Here we search among crystals. There are 12 crystals that contain germanium to choose from. We want an effective electron mass of 0.367 mₑ (within 0.010 mₑ). Each calculation uses the unnamed code with r2SCAN and covers one candidate. The crystal structures were relaxed beforehand, with PBEsol. Earlier calculations give the band gap of each candidate. They are listed below.

```
candidate	band gap (eV)
SiGeSn4N8 (Pm)	1.257
SiGe3O8 (C2)	4.453
Ge2SnTe2Se (P1)	0.397
Si8GeSn3 (P1)	0.508
Ge2SnN4 (R3m)	1.392
Si2Ge3SnN8 (C2)	2.401
ZrHfGe2O6 (Pmm2)	1.648
GeSn5N8 (Pm)	0.669
Si2Ge3SnN8 (Pm)	2.690
Si3Ge3N8 (C2)	3.480
Si2GeSnO8 (Imm2)	3.407
Li4Cd2GeSnS8 (Pm)	2.634
```

For crystals that contain germanium, past results show a trend. When the band gap is larger, the effective electron mass is mostly larger as well. We let this guide the search.

We begin with Si2Ge3SnN8 (C2). Its calculated effective electron mass is 0.281 mₑ. Since the value is too low, a crystal with a larger band gap is chosen next. This is Si2GeSnO8, with 3.407 eV, and it gives 0.326 mₑ. From a straight line through the last two results, we expect the target near a band gap of 4.324 eV. Among those left, SiGe3O8 is nearest, with 4.453 eV. There we get 0.497 mₑ. Draw a straight line through the last two results. It puts the target at a band gap of about 3.658 eV. Of the candidates left, Si3Ge3N8 comes nearest, at 3.480 eV. It gives 0.364 mₑ. That is our crystal. In total we made four runs.